### The biaxial strain in the (001) plane that gives NaV4SbO12 (P-1) a chosen volume per atom

The task is to find a biaxial strain in the (001) plane for NaV4SbO12 (P-1). At that biaxial strain in the (001) plane, the volume per atom should be 14.90 Å³, within 0.04 Å³. Calculations with PBEsol in Quantum ESPRESSO 7.5 answer this. The settings at which a calculation may be performed are restricted to 0, +1, +2 and +3 %.

The first result is 14.41 Å³. It comes from the run at +1 %.

So far the result was too low. It is known that stretching a crystal usually gives it more volume. That pointed to +3 % as the next setting. The run gave 14.88 Å³.

The target is 14.90 Å³, and this is within the tolerance. We stop here.